Which of 15 crystals of four elements has a mean nearest-neighbour distance of 2.459 Å, within 0.020 Å? We calculated the mean nearest-neighbour distance one candidate at a time with MACE-MPA-0 in MACE. We already had the mean atomic mass of each candidate, listed here.

| candidate | structure | mean atomic mass (u) |
|---|---|---|
| ZrZnAgC2 | I-4m2 | 57.7 |
| HfTi2TaO8 | Cmm2 | 48.6 |
| NiPd2PtGe4 | Pm | 94.6 |
| Ta2Nb2VC5 | R3m | 65.9 |
| BaY2FeO6 | R-3 | 46.7 |
| Zr3Ti3In2C2 | P-4m2 | 67.1 |
| FeRuPb2O6 | Fm-3m | 66.7 |
| Zr2HfSnO8 | I-42m | 50.6 |
| Ba3SrSn4O12 | Pmm2 | 58.3 |
| ZrHf2TiO8 | Cmmm | 52.0 |
| ZrHf3C3O | Pmmm | 84.8 |
| Mn2CuAuSb2 | Cm | 102.3 |
| AlGa2InP4 | Pm | 50.6 |
| MgZnGeO4 | C2/m | 32.3 |
| BaTi2SnO6 | Fm-3m | 44.8 |

For crystals of four elements, earlier results show a larger mean nearest-neighbour distance mostly where the mean atomic mass is higher, so this trend guides the search.

The first candidate is ZrZnAgC2, whose mean nearest-neighbour distance comes out as 2.131 Å. The result is under the target, so the next choice was NiPd2PtGe4, with its higher mean atomic mass of 94.6 u. It gives 2.471 Å. This is within the tolerance, so the crystal sought has been found after two runs.